Calculations with PBE+D3(BJ) in VASP are used to search 12 sulfur vacancies for a defect formation energy of 3.531 eV, within 0.070 eV. One candidate is calculated at a time.

The table below lists the maximum shift of a host atom of each candidate, as known from earlier calculations.

```
candidate	crystal structure	defect	max. shift of a host atom (Å)
NbWMo2S8	P3m1	S vacancy (site 5 of 8), cell of 35 atoms	0.09
Ga2In2Se3S	P3m1	S vacancy, cell of 31 atoms	0.08
ZrHf3S8	C2/m	S vacancy (site 4 of 4), cell of 23 atoms	0.11
NbW3S8	Pmm2	S vacancy (site 2 of 4), cell of 23 atoms	0.09
W3MoSe2S6	Cm	S vacancy (site 5 of 6), cell of 35 atoms	0.09
SiSnS4	P-4m2	S vacancy (next to 2 Sn), cell of 23 atoms	0.25
W2Mo2SeS7	Cm	S vacancy (site 4 of 7), cell of 23 atoms	0.06
NbMo3S8	Pmm2	S vacancy (site 4 of 4), cell of 23 atoms	0.05
ZrS2	CdI2 type	S vacancy, −4.5% biaxial strain in the (0001) plane, cell of 26 atoms	0.26
BiSBr	Pnma	S vacancy, cell of 23 atoms	0.50
NbW3SeS7	Pm	S vacancy (site 7 of 7), cell of 23 atoms	0.09
TaS2	R-3m	S vacancy (site 1 of 2), cell of 23 atoms	0.08
```

The selection relies on a trend seen in earlier results for sulfur vacancies: those with a larger maximum shift of a host atom mostly have a lower defect formation energy.

Starting with the S vacancy in Ga2In2Se3S, the calculation yields a defect formation energy of 3.384 eV. With the result too low, a candidate with a smaller maximum shift of a host atom is selected, namely the S vacancy in W2Mo2SeS7 at 0.06 Å. It yields 3.529 eV. This is the crystal that was sought, and the search ends.